To find the pressure at which InCu2Au (F-43m) has a mean nearest-neighbour distance of 2.629 Å within 0.004 Å, runs at several settings are calculated with r2SCAN+D3(BJ) in GPAW. Calculations are available only at 0, 4, 8, 12 and 16 GPa.

The calculation at 0 GPa, the first in the series, gives 2.711 Å. The value found up to this point is too high. Pressure usually brings the atoms closer together, so the search moves to 8 GPa, where the result is 2.666 Å.

By a linear estimate from the last two runs, the target lies at about 14.6 GPa. The closest setting that can be used is 16 GPa, and it gives 2.631 Å. The result is within the tolerance, and with that the search is complete after three runs.